Determination of the thickness of a film with (11-20) faces that yields a target minimum direct gap in Zn2Hg2TeSe2S (R3m)

This study seeks the thickness of a film with (11-20) faces that brings the minimum direct gap of Zn2Hg2TeSe2S (R3m) to 0.800 eV, within 0.040 eV, by means of PBE calculations with VASP. The available runs are restricted to settings of 4.3, 6.4, 8.6 and 10.7 Å.

The first run, at 8.6 Å, gives 1.050 eV. This value is too high, and since a single run does not indicate the direction of change, a second run is made at 10.7 Å. It gives 0.822 eV. With this result inside the tolerance, the search is complete after two runs in total.